Goal: find which of 15 crystals of space group P-3m1 comes to a longitudinal speed of sound of 6.389 km/s, within 0.100 km/s. I ran PET-OMat-S in UPET 0.3.1, one candidate after another.

Known mean atomic mass of the candidates:

| candidate | mean atomic mass (u) |
|---|---|
| ZnFe2HgSb4 | 108.1 |
| TaNbC | 95.3 |
| Al2PdSi2 | 43.3 |
| Nb2BiAsS4 | 74.7 |
| NbMo2 | 94.9 |
| TiAlMoC | 45.7 |
| Cr2Co2SiGe | 53.8 |
| AuPtSn2 | 157.4 |
| CuAuSn2 | 124.5 |
| CoRu4 | 92.6 |
| NaLi2LaSb2 | 69.9 |
| HfMo2N3 | 68.7 |
| Hf4Cr2CN | 105.5 |
| BaSrLi2Bi2 | 109.5 |
| LaLuAl2O6 | 46.4 |

The choice follows a trend seen earlier among crystals of space group P-3m1, where a higher mean atomic mass mostly goes with a lower longitudinal speed of sound.

1. The first candidate is ZnFe2HgSb4, and its longitudinal speed of sound comes out as 3.701 km/s.
2. Since the result is below the target, I picked TiAlMoC, with a lower mean atomic mass of 45.7 u. Its result is 7.455 km/s.
3. By a straight line through the two latest results, the target lies near a mean atomic mass of 63.4 u. So next is HfMo2N3, at 68.7 u: 6.277 km/s.
4. To bring the value up I chose Cr2Co2SiGe, with a lower mean atomic mass (53.8 u). It gives 5.751 km/s.
5. Cr2Co2SiGe did not follow the rule of thumb and moved away from the target, so mean atomic mass alone does not decide it. The search goes on. Since the result is below the target, I picked LaLuAl2O6, with a lower mean atomic mass of 46.4 u. Its result is 6.419 km/s.

That matches the target of 6.389 km/s within the tolerance, so this crystal is the one, found after five runs.